## Choice of the pressure for a prescribed maximum zone-centre phonon frequency without LO shift of ScNbO4 (P-4m2)

Objective: the pressure at which ScNbO4 (P-4m2) has a maximum zone-centre phonon frequency without LO shift of 669 cm⁻¹, to within 3 cm⁻¹. Method: PBE as implemented in VASP 6.6.1. Calculations are available only at the following settings: 0, 4, 8 and 16 GPa.

The first setting, 0 GPa, yields 636 cm⁻¹. An extreme setting was tried first. Its result was too low, which leaves only the settings on one side of it. Of these, 8 GPa is run next and gives 669 cm⁻¹. This meets the target of 669 cm⁻¹ within tolerance, and the search stops.